The question here is what pressure brings the mean nearest-neighbour distance of ZrWMo2Te6Se2 (Pm) to 2.6376 Å, within 0.0020 Å. Runs with rev-vdW-DF2 in VASP 6.6.1 are used to find it. Calculations exist at 0, 2, 4 and 8 GPa. Settings in between were not run.

A first run is made at 0 GPa. It gives 2.6734 Å. Because pressure usually brings the atoms closer together, a value that is too high tells us which side to search next. The next setting is 2 GPa, with a result of 2.6628 Å. Following a straight line through the two most recent runs, the target would be met at roughly 6.8 GPa. At 8 GPa, the nearest setting, the result is 2.6369 Å. This is within the tolerance, and the search ends after three runs.

The table below lists all of the runs described above, in the order in which they were made.

```
pressure (GPa)  mean nearest-neighbour distance (Å)
0                                            2.6734
2                                            2.6628
8                                            2.6369
```